Using Quantum ESPRESSO 7.5 with PBE, we search for the pressure at which the electronic permittivity of MgO (rock salt) equals 3.209 to within 0.008. The settings open to us are limited to 0, 5, 10 and 20 GPa, so only these can be considered.

The first run, at 0 GPa, gives 3.226. Too high at the first, end-of-range setting. That leaves settings on one side only. The next, 10 GPa, gives 3.156. The results at 0 GPa and 10 GPa bracket the target. A run at 5 GPa, in between, gives 3.188. Since the neighbouring settings 0 GPa and 5 GPa give results on either side of the target of 3.209, and both fall outside the tolerance, the search cannot succeed with the settings available. The nearer result belongs to 0 GPa, at 3.226. Linear interpolation between the two suggests a setting of about 2.2 GPa.